**Search among crystals that contain gallium for a wanted band gap**

Calculations with WC in SIESTA were run one candidate at a time to find which of 13 crystals that contain gallium had a band gap of 1.2 eV, within 0.1 eV.

The table below gives the volume per atom for each candidate, taken from calculations made earlier.

| candidate | volume per atom (Å³) |
|---|---|
| Ga3SbAsP (Imm2) | 24.115 |
| Ga2S3 (Imm2) | 21.247 |
| GaIn5Sb5P (Cm) | 32.411 |
| GaSi2 (CdI2 type) | 15.995 |
| ScAlGa2O6 (R3) | 9.953 |
| Al2Ga3InP6 (P3m1) | 21.481 |
| Al2GaSb2N (P3m1) | 22.630 |
| Ga2Se3 (R-3c) | 21.949 |
| GaInSb2 (P-4m2) | 32.109 |
| SrLaGaO4 (I4mm) | 13.307 |
| Zn2Al3GaO8 (R-3m) | 9.811 |
| Ga2O3 (Cmcm) | 9.378 |
| AlGa2As3 (Cm) | 23.243 |

The choice of the next candidate followed earlier results for crystals that contain gallium, in which a larger volume per atom was mostly accompanied by a smaller band gap.

First, GaInSb2 was calculated, giving a band gap of 0.0 eV.

The value fell short of the target, so the search turned to a crystal with a smaller volume per atom, Ga3SbAsP at 24.115 Å³. The result was 0.2 eV.

The result was below the target, and we moved to a smaller volume per atom with Al2Ga3InP6 (21.481 Å³), which gave 0.9 eV.

Drawing a straight line through the last two results gave a volume per atom of about 20.352 Å³ for the target. We chose Ga2S3, whose volume per atom of 21.247 Å³ was nearest among those left, and obtained 1.3 eV.

That result matched 1.2 eV within the tolerance, so the search stopped after four runs.